## Search among films that contain tellurium for a specified surface energy

From a set of 12 films that contain tellurium, a crystal with a surface energy of 0.315 J/m² (tolerance 0.010 J/m²) is sought. The calculations are carried out with PBE in GPAW 26.7.0, for one candidate at a time. The following table lists the mean nearest-neighbour distance of the candidates, taken from previous calculations.

```
candidate,crystal structure,film,mean nearest-neighbour distance (Å)
HgTe(110),zinc blende,4.7 Å,2.789
ZnCdTe2(11-20),R3m,6.8 Å,2.679
TaTe4(110),P4/mcc,14.1 Å,2.853
RuTeSe(100),Pmn2_1,9.8 Å,2.476
Ge5Te4S(010),Cm,6.2 Å,2.613
GeSn2Te2Se(11-20),P3m1,8.7 Å,2.801
MnCrTe2(11-20),R3m,4.4 Å,2.706
HfGeTe4(110),Cmc2_1,3.8 Å,2.695
Cs2TeCl6(111),Fm-3m,6.2 Å,2.809
GaInTeSe(100),C2,4.2 Å,2.672
Ge2BiSbTe5(010),Cm,9.2 Å,2.819
PdTe2(10-10),CdI2 type,10.6 Å,2.671
```

Earlier results for films that contain tellurium show that those with a larger mean nearest-neighbour distance mostly have a lower surface energy. This trend guides the choice of the next candidate.

1. Calculated first, GaInTeSe(100) gives a surface energy of 0.124 J/m².
2. This lies below the target. With its smaller mean nearest-neighbour distance of 2.613 Å, Ge5Te4S(010) is calculated next and gives 0.305 J/m².

The result is within the tolerance, and the search ends with this crystal.